### A target maximum gap near the Fermi level among point defects in crystals that contain gallium

We want a crystal among 9 point defects in crystals that contain gallium whose maximum gap near the Fermi level is 0.490 eV to within 0.060 eV. Each candidate is calculated separately with PBE in the unnamed code.

Each candidate's distance to the site's neighbours is already available from earlier calculations, as shown here.

| candidate | crystal structure | defect | mean distance to neighbours (Å) |
|---|---|---|---|
| AlGa2InO6 | Cm | Zn-doped, cell of 30 atoms | 1.93 |
| GaInO3 | C2/m | Ge-doped, cell of 30 atoms | 1.81 |
| AlGa3As2P2 | Cm | Cd-doped, cell of 32 atoms | 2.56 |
| Al2Ga5As6P | R3m | Sn-doped, cell of 42 atoms | 2.67 |
| AlGaIn2P4 | P3m1 | Hg-doped, cell of 32 atoms | 2.56 |
| GaAlN2 | R-3m | 12.5% Ge | 2.14 |
| AlGa4InN6 | Cm | O-doped, cell of 36 atoms | 2.06 |
| GaBO3 | R-3c | Cd-doped, cell of 40 atoms | 2.05 |
| AlGaIn2O6 | P-6m2 | Zn-doped, cell of 30 atoms | 2.15 |

The choice follows a trend from earlier results for point defects in crystals that contain gallium: where the distance to the site's neighbours is larger, the maximum gap near the Fermi level is mostly smaller. The first candidate is O-doped AlGa4InN6, with a maximum gap near the Fermi level of 1.307 eV. To bring the value down, the next choice has a larger distance to the site's neighbours: Hg-doped AlGaIn2P4, with 2.56 Å, giving 0.622 eV. Drawing a straight line through the last two points gives a distance to the site's neighbours of about 2.66 Å for the target. Sn-doped Al2Ga5As6P, with 2.67 Å, is the nearest remaining candidate and gives 0.454 eV. This is the crystal the search was looking for. It took three runs.